The question is at which strain along [010] under uniaxial stress the volume per atom of Al7GaP8 (Pm) reaches 21.682 Å³, within 0.020 Å³. Calculations with GFN1-xTB in tblite answer it. Runs are available only at -2, -1, 0, +1 and +2 %.

The search starts at 0 %. The result is 21.574 Å³. The last result was too low. The next setting was chosen on the side indicated by a known effect. That effect is that stretching a crystal usually gives it more volume. With +1 %, the value is 21.684 Å³. This value lies close enough to the target of 21.682 Å³. The search is complete.